We look for the strain along [110] under uniaxial stress that brings the density of YInN2 (P4/mmm) to 7.07 g/cm³, within 0.01 g/cm³, using PET-MAD-S 1.6 calculations in UPET 0.3.1. Only the settings -2, -1, 0, +1 and +2 % are available for runs.

At 0 % the first run gives 7.00 g/cm³.

The result so far is too low. As stretching a crystal usually lowers its density, the search moves to −1 %, which yields 7.03 g/cm³.

By a straight line through the last two points, the target lies at about −2.3 %. −2 % is nearest and gives 7.07 g/cm³.

This lies within the tolerance of the target, so no further run is needed. Total: three runs.